**Steering the maximum zone-centre phonon frequency without LO shift of Ge (P6_3/mmc) with the biaxial strain in the (0001) plane**

The goal is to find the biaxial strain in the (0001) plane at which the maximum zone-centre phonon frequency without LO shift of Ge (P6_3/mmc) comes to 351.10 cm⁻¹, give or take 1.00 cm⁻¹. The tool for this is Tersoff, run in LAMMPS 22 Jul 2025. The calculations could be run only at -2.4, -1.2, 0, +1.2 and +2.4 %.

The first run, at 0 %, gives 329.93 cm⁻¹. That is too low. A single run does not show which way to go, so a second run follows at +1.2 %. It gives 326.19 cm⁻¹. Wrong direction, then. The search switches to the other side, at -1.2 %, which yields 340.63 cm⁻¹. Following a straight line through the last two points leads to about -2.9 %. The nearest setting on offer is -2.4 %, and it yields 351.13 cm⁻¹. This meets the target closely enough, and the search ends.